Which share of C replaced by Si gives NbC (rock salt) a volume per atom of 13.979 Å³, within 0.300 Å³? This is determined with PBE in VASP 6.6.1. No settings other than 0, 50, 75 and 100 % are available for runs.

The first run, at 100 %, gives 17.031 Å³.

Because the first run, at the end of the range, already came out too high, the search moves to the remaining side and continues with 50 %: 14.178 Å³. The result is within the tolerance, and the search stops.